The question here is at which strain along [0001] under uniaxial stress the band gap of AlGaO3 (R-3) reaches 3.75 eV, within 0.01 eV. We answer it with LDA calculations in VASP 6.6.1. These calculations use structures that were relaxed with a different method, PBE. The list of possible settings is short: -1.2, 0, +1.2 and +2.4 %. Nothing outside that list can be run.

We begin at 0 %, which gives 3.70 eV.

That is too low, and from one run we can't tell which way to go. So we try −1.2 % as well, which gives 3.74 eV. That falls within the tolerance, so we are done.